It is to be determined at which biaxial strain in the (001) plane the mean nearest-neighbour distance of ZrTa2Mo3C6 (P2/m) reaches 2.194 Å, within 0.001 Å. This is answered by calculations with PBEsol in VASP 6.6.1. Runs are restricted to the settings 0, +0.8, +1.6 and +2.4 %.

At 0 %, a value of 2.176 Å is obtained in the first run.

The value obtained so far is too low. Since stretching a crystal usually moves its atoms apart, the next run is made with +1.6 %, which gives 2.188 Å.

A linear estimate places the target at about +2.40 %. Since +2.4 % is the nearest setting available, the next run is made there, with a result of 2.194 Å.

The search therefore ends, the target of 2.194 Å having been reached within the tolerance after three runs.

The runs are summarized in the following table in chronological order.

```
strain (%)  mean nearest-neighbour distance (Å)
0                                         2.176
1.6                                       2.188
2.4                                       2.194
```